The search covers 10 crystals that contain nitrogen, looking for a band gap of 1.9 eV within 0.1 eV, and each candidate is calculated individually with optB88-vdW in VASP. These calculations start from structures that had already been relaxed with LDA. Below are the candidates together with their mean atomic mass, which is known already.

```
candidate	structure	mean atomic mass (u)
ScGa2N3	P3m1	37.7
Ga2InN3	P3m1	49.4
NbN	WC type	53.5
Sc2InN3	P3m1	41.1
Hf2GeN4	P2_1/m	69.4
HfTiTaN3	P-3m1	74.9
GeSn2N4	P2_1/m	52.3
Ga2SbN3	P3m1	50.5
Si2GeN4	P2_1/m	26.4
MoN	P6_3mc	55.0
```

For crystals that contain nitrogen, earlier results show that the band gap is mostly smaller where the mean atomic mass is higher, so the search follows that trend.

The first candidate is MoN, and its band gap comes out at 0.0 eV. The result is too low, so a crystal whose mean atomic mass is lower comes next. That is Sc2InN3 (41.1 u), which gives 1.9 eV. This is the one we were after, which ends the search after two runs.